The pressure at which the density of states near the Fermi level of SrTiSi2 (Pmc2_1) equals 0.732 states/eV per atom within 0.006 states/eV per atom is sought. Calculations are carried out with PBEsol in ABINIT. Only the settings 0, 2, 4 and 8 GPa are available for runs.

At 2 GPa, a value of 0.839 states/eV per atom is obtained in the first run.

As the value exceeds the target and the direction of change is not yet known, a further run at 8 GPa is carried out. It yields 0.730 states/eV per atom.

The target is thereby met within the tolerance, so no further runs are made.

If the results are interpolated, a value of exactly 0.732 states/eV per atom corresponds to a setting of about 7.89 GPa.